The question is which pressure gives SiC (zinc blende) a phonon-limited hole mobility at 300 K of 162.94 cm²/(V s), to within 1.00 cm²/(V s), and it is answered by PBEsol calculations in Quantum ESPRESSO. For the mobility, the bands were fitted to HSE06 in VASP, and the electron–phonon couplings come from a GGA in Quantum ESPRESSO. Calculations are available only at 0, 5, 10 and 20 GPa, so the answer has to be chosen from among these settings.

The search opens with a run at 0 GPa, which gives 167.54 cm²/(V s). We started at one end of the available settings, and the value there is too high. Only the settings on the opposite side can help, so the next run uses 5 GPa and yields 162.36 cm²/(V s).

This meets the target of 162.94 cm²/(V s): at 5 GPa the result is 162.36 cm²/(V s), after two runs in all. Interpolating between the runs, we estimate that a value of exactly 162.94 cm²/(V s) would lie at about 4.44 GPa.